Which of the crystals that contain lanthanum has the band gap we are after?

The task is to find which of 14 crystals that contain lanthanum has a band gap of 6.554 eV, within 0.200 eV. We shall calculate the band gap with HSE06@PBE in GPAW, taking one candidate after another. These calculations start from crystal structures that had been relaxed with another method, namely PBEsol. For every candidate we already know the mean atomic mass, as shown in the following table.

```
candidate            mean atomic mass (u)
Ba2LaTaO6 (R-3)                     69.05
LaYAl2O6 (P4/mmm)                   37.78
La4Se3SO2 (Pmc2_1)                  85.66
LaAlAsP (Pmm2)                      67.95
LaOF (half-Heusler)                 57.97
LaAlSi2O7 (C2)                      30.37
LaMg2TaO6 (C2/m)                    46.45
Ba2LaAg5O6 (C2/m)                   74.92
LaAlO3 (Cmcm)                       42.78
La4Zr3O12 (R-3)                     53.75
La4SeSO12 (C2)                      47.70
NaLaSn2O6 (I-42m)                   49.53
LaY3Al4O12 (Im-3m)                  35.28
Ba2LaNbO6 (Pmm2)                    60.25
```

Earlier results for crystals that contain lanthanum show that those with a higher mean atomic mass mostly have a smaller band gap. We use this to guide our choice.

1. We begin with Ba2LaAg5O6, which gives a band gap of 2.021 eV.
2. That falls short of the target, so we choose a candidate with a lower mean atomic mass, namely LaY3Al4O12 at 35.28 u. The calculation gives 4.825 eV.
3. The result is below the target, so the next candidate should have a lower mean atomic mass. We choose LaAlSi2O7, with 30.37 u, and get 6.602 eV.

This lies within the tolerance, so we have found our crystal after three runs.